### Identification of a crystal with a prescribed density among crystals of space group P4/mmm that contain mercury

To identify which of 13 crystals of space group P4/mmm that contain mercury reaches a density of 8.8 g/cm³ within 0.3 g/cm³, the density is calculated candidate by candidate with PBE as implemented in Quantum ESPRESSO.

The following table gives the mean atomic mass of every candidate, which is known in advance.

| candidate | mean atomic mass (u) |
|---|---|
| LiHgO | 74.51 |
| CuHg2Ir | 164.24 |
| HgSnTeS | 119.74 |
| NiCuHg2 | 130.85 |
| MnHgPb2O4 | 91.74 |
| NiCu2Hg | 96.59 |
| AgHgO | 108.15 |
| Ba2MnHgO4 | 74.27 |
| CoCuHg2 | 130.91 |
| Al3Ni12Hg | 61.62 |
| HgPd | 153.50 |
| Cu2Hg2N | 108.46 |
| RbHg4As3 | 139.07 |

In earlier results for crystals of space group P4/mmm that contain mercury, crystals with a higher mean atomic mass were mostly found to have a higher density, and this was taken into account in choosing the next candidate. Calculation of HgPd as the first candidate yields 14.1 g/cm³. This result is too high, so a crystal with a lower mean atomic mass is taken next: NiCu2Hg, with a mean atomic mass of 96.59 u. It gives 11.6 g/cm³. To lower the result, a crystal with a lower mean atomic mass is selected: Al3Ni12Hg (61.62 u). Its calculation yields 8.7 g/cm³. This crystal is therefore the one that was sought, and the search was concluded after three runs.